This search varies the strain along [1-100] under uniaxial stress for CaMg2Bi2 (P-3m1). The target is a minimum direct gap of 2.097 eV, give or take 0.005 eV. The calculations use r2SCAN0 in VASP. Before these calculations, the structures had been relaxed with PBEsol. The runs are limited to -1, -0.5, 0, +0.5 and +1 %.

At 0 %, the first run yields 2.087 eV. Too low so far. To find the direction, we try -1 %. The result is 2.137 eV. The target is bracketed by the runs at -1 % and 0 %. We run at -0.5 % in between and get 2.113 eV. Between -0.5 % and 0 % the result passes the target of 2.097 eV. Still, neither setting comes within the tolerance. We report 0 %, with 2.087 eV, as the closest. The target would be reached at about -0.19 % on a straight line between them.